Minimum direct gap of TiSi2O6 (C2) as a function of biaxial strain in the (001) plane

We look for the biaxial strain in the (001) plane at which TiSi2O6 (C2) has a minimum direct gap of 4.290 eV. A deviation of up to 0.005 eV is accepted. Each run is a PBE calculation with the unnamed plane-wave code. Runs are only possible at -1.5, -0.75, 0, +0.75 and +1.5 %.

We start at +0.75 %. The result is 4.210 eV. The result lies below the target. A second run at -0.75 % should show the direction. It gives 4.261 eV.

A straight line through the last two points hits the target near -1.60 %. Running at -1.5 %, the closest setting, gives 4.287 eV. The target is met at -1.5 %, which gives 4.287 eV. The search took three runs.

The runs above are summed up in the next table. Rows follow the order of the runs.

```json
[
  {"strain (%)": 0.75, "minimum direct gap (eV)": 4.210},
  {"strain (%)": -0.75, "minimum direct gap (eV)": 4.261},
  {"strain (%)": -1.5, "minimum direct gap (eV)": 4.287}
]
```